## The ionisation energy of films that contain indium and how to select by it

Consider 9 films that contain indium. Using PBEsol in SIESTA 5.4.2, we calculate the ionisation energy candidate by candidate until one reaches 6.13 eV within 0.06 eV. We start from structures that had already been relaxed with PBE. We start from what earlier calculations have already established, namely the band gap of each candidate, given in the table that follows.

```
candidate          crystal structure    film  band gap (eV)
Al2In3As4P(11-20)                R3m   4.2 Å            1.8
YInB2N4(010)                      Cm   4.3 Å            0.6
Ga3InAs4(010)                     Cm   4.1 Å            1.9
GaInO3(0001)                     R-3  14.3 Å            1.5
InCu3O2(0001)                   R-3m  13.1 Å            0.4
GaInP2(11-20)                    R3m   6.1 Å            0.6
Ga4InSb5(11-20)                  R3m   4.5 Å            1.1
InBPN(11-20)                     R3m   6.8 Å            0.6
YScInN3(010)                    Imm2   7.1 Å            1.1
```

To guide the choice, we use what earlier results for films that contain indium show, namely that a larger band gap usually comes with a higher ionisation energy.

1. The first candidate is InBPN(11-20), and its ionisation energy comes out as 4.86 eV.
2. Since the result is too low, we choose GaInO3(0001), whose band gap of 1.5 eV is larger. The calculation gives 6.14 eV.

We have therefore found the crystal we were looking for, after two runs in total.